Target density of In2O3 (Pbcn): determination of the share of In replaced by Al

The share of In replaced by Al is sought at which In2O3 (Pbcn) has a density of 5.196 g/cm³ within 0.200 g/cm³. Each run is a MACE-MPA-0+D3(BJ) calculation in MACE. Runs can be performed at 0, 12.5, 62.5, 75 and 100 % and at no other setting.

A first run at 100 % yields 4.043 g/cm³. The first run sat at one end of the settings and fell short of the target. Only one side is left to search, so 75 % comes next, with 5.240 g/cm³. The result is within the tolerance, so the search stops here, after two runs. Interpolation between the runs puts exactly 5.196 g/cm³ at about 75.9 %.